# Locating the pressure at which NbMoCN (R3m) attains a target change in volume per atom

At what pressure does NbMoCN (R3m) attain a change in volume per atom of −2.976 %, to within 0.100 %? Calculations with PBE in VASP are used to answer this. Within this study, a crystal can be evaluated at 3, 6, 9 and 12 GPa only.

Starting at 3 GPa, one obtains −1.054 %.

The first run lay at the limit of the available settings, and its value is too high. Of the settings left, 9 GPa is taken next. The result is −2.987 %.

The target of −2.976 % is thereby met within the tolerance, and the search stops here.

Interpolated between the runs, the setting that gives exactly −2.976 % lies near 8.97 GPa.